The question is which of the 10 crystals of space group Pmmm that contain platinum reaches a Debye temperature of 384 K within 8 K. Each candidate gets its own calculation with SevenNet-l3i5 in SevenNet 0.13.0.

For each candidate, the volume per atom is already known from earlier calculations. The values follow.

```
candidate    volume per atom (Å³)
CoNi2Pt                     12.21
MnFe2Pd5Pt4                 14.91
NiPd2Pt2Ge                  16.60
Fe3Ni7PdPt                  11.89
GaCuAgPt                    14.96
AlCuAgPt                    14.76
Fe2CoPt                     12.43
InCuAgPt                    16.57
FeCoNiPt                    12.26
Pd2Pt2GeSn                  18.42
```

In crystals of space group Pmmm that contain platinum, volume per atom and Debye temperature mostly move in opposite directions, according to earlier results. So a larger volume per atom points to a lower Debye temperature. This guides the choice.

1. The search starts with AlCuAgPt. The result is 260 K.
2. The value is too low. So the next pick is Fe3Ni7PdPt, whose volume per atom is smaller, at 11.89 Å³. It gives 413 K.
3. A straight line through the last two results puts the target at a volume per atom of about 12.43 Å³. Of the candidates left, Fe2CoPt is closest, at 12.43 Å³. It gives 387 K.

This is the crystal that was sought. The search ends.